### The minimum direct gap of HfTiO4 (I-4m2) as a function of biaxial strain in the (001) plane, with a search for a target value

I look for the biaxial strain in the (001) plane at which the minimum direct gap of HfTiO4 (I-4m2) comes to 2.85 eV, within 0.01 eV, using r2SCAN in GPAW. Runs were possible only at 0, +0.8, +1.6 and +2.4 %, so the answer is limited to these settings.

I start at 0 %, which gives 2.92 eV. At the extreme setting used first, the computed value is too high. The remaining settings lie on a single side, and +0.8 % is taken next. It gives 2.88 eV.

A straight line through the last two runs reaches the target at about +1.40 %. The nearest available setting is +1.6 %, which gives 2.84 eV. That is close enough to the target of 2.85 eV, and the search ends here.